Here we search for the biaxial strain in the (001) plane that brings the strain normal to the plane of FeNiPdPt (P4/mmm) to 1.7 % within 0.4 %, using EAM in LAMMPS. Only -2.4, -1.2, +1.2 and +2.4 % can be chosen as settings for a run.

We begin with -2.4 %, which gives 3.7 %. At this point the value is too high. Recall that a crystal that is stretched in a plane usually gets thinner across it. Following this, we move to +1.2 %, which gives -2.1 %. The linear estimate from the two latest results is about -1.2 %. The closest setting to that is -1.2 %, which gives 1.8 %. With this, we are within the tolerance of the target, and no further runs are needed.